## Finding the biaxial strain in its plane that gives As2Te3 (single layer) the wanted minimum direct gap

At which biaxial strain in its plane does the minimum direct gap of As2Te3 (single layer) reach 0.50 eV, within 0.01 eV? We answered this with calculations using PBE in GPAW 26.7.0. The available runs are restricted to 0, +1.2, +2.4 and +4.8 %, and intermediate settings were not computed.

A first calculation at +2.4 % yields 0.62 eV.

The value is above the target, but a single run gives no direction, so we tried +1.2 % next and obtained 0.68 eV.

A straight line through the last two runs reaches the target at about +4.8 %. The nearest available setting is +4.8 %, which gives 0.50 eV.

This is within the tolerance, which ends the search after three runs.